A search over biaxial strain in the (0001) plane for a target minimum direct gap in CaSnBi2O6 (R-3)

Aim of this experiment: find the biaxial strain in the (0001) plane that brings the minimum direct gap of CaSnBi2O6 (R-3) to 2.75 eV (tolerance 0.01 eV). Method: AM05, as implemented in VASP. For this question, only the settings -1.5, -0.75, 0, +0.75 and +1.5 % are open to us in the runs.

Run 1 is made at 0 %. Result: 2.81 eV.

Too high. To learn the direction, we make a second run at -1.5 %, which yields 2.68 eV.

From a linear estimate through the two most recent runs, the target should lie at about -0.69 %. The next run is at -0.75 %, the nearest available setting, and gives 2.75 eV.

The result is within the tolerance, which completes the search. In total we made three runs.

Below, the runs described in this section are listed in the order in which they were done.

| strain (%) | minimum direct gap (eV) |
|---|---|
| 0 | 2.81 |
| -1.5 | 2.68 |
| -0.75 | 2.75 |